I wanted one of 12 films with (100) faces with a work function of 3.96 eV, within 0.04 eV. The candidates were calculated one by one with PBEsol in GPAW 26.7.0.

From earlier calculations we already know the mean nearest-neighbour distance of every candidate:

```
candidate        crystal structure                     film  mean nearest-neighbour distance (Å)
TiTaSi2Ge2(100)                 C2                    6.4 Å                                 2.57
PdSeS(100)                  Pca2_1                    8.7 Å                                 2.27
SrCu2Ge2(100)               I4/mmm                    8.4 Å                                 2.56
ZrTiSi2(100)                     –   7 Å, Zr at the surface                                 2.66
CuAgPdSn(100)               Pmn2_1                    6.8 Å                                 2.72
WSiGe(100)                  P4/nmm                    8.1 Å                                 2.57
Ta9Ga4Cd2(100)                   –  10 Å, Cd at the surface                                 2.63
CrO2(100)                 P4_2/mnm                    4.4 Å                                 1.78
Fe3Co(100)                    Pmma                    4.0 Å                                 2.37
NiGe(100)                     Pnma                   10.6 Å                                 2.34
AlFe2B2(100)                  Cmmm                    5.8 Å                                 1.97
CuAg2Sn(100)                Pmn2_1                    6.9 Å                                 2.78
```

Among films with (100) faces, the earlier data show mean nearest-neighbour distance and work function mostly moving in opposite directions: a larger mean nearest-neighbour distance usually means a smaller work function. The choice of candidates follows that.

1. ZrTiSi2(100) comes first, at 3.60 eV.
2. That's too low, so next is a crystal with a smaller mean nearest-neighbour distance: SrCu2Ge2(100), at 2.56 Å. It gives 3.98 eV.

This one meets the target of 3.96 eV, so the search ends here after two runs.